## Which of the crystals of space group I2_12_12_1 has the required density

We searched 9 crystals of space group I2_12_12_1 for a density of 5.14 g/cm³ (tolerance 0.10 g/cm³), calculating one candidate after another with PBEsol in GPAW.

Each candidate's mean atomic mass, already known, is given below.

```
candidate  mean atomic mass (u)
GaCuTeSe                   85.0
LaTiNO2                    46.6
ZnSnSbP                    84.2
GaAgTeSe                   96.0
GaAuTeSe                  118.3
ZnGeSbP                    72.7
SiGe                       50.4
InCuAsCl                   72.2
Si2GeC                     35.2
```

Going by earlier results for crystals of space group I2_12_12_1, candidates with a higher mean atomic mass should mostly have a higher density, so the choice is made on that basis.

1. The first candidate is GaAuTeSe, with a density of 7.29 g/cm³.
2. The value is too high, so the next candidate, InCuAsCl, has a lower mean atomic mass (72.2 u). It yields 4.97 g/cm³.
3. From the last two runs, a linear estimate points to a mean atomic mass of about 75.6 u. ZnGeSbP, with 72.7 u, is closest among the rest and yields 5.11 g/cm³.

So this is the one, and the search is complete after three runs.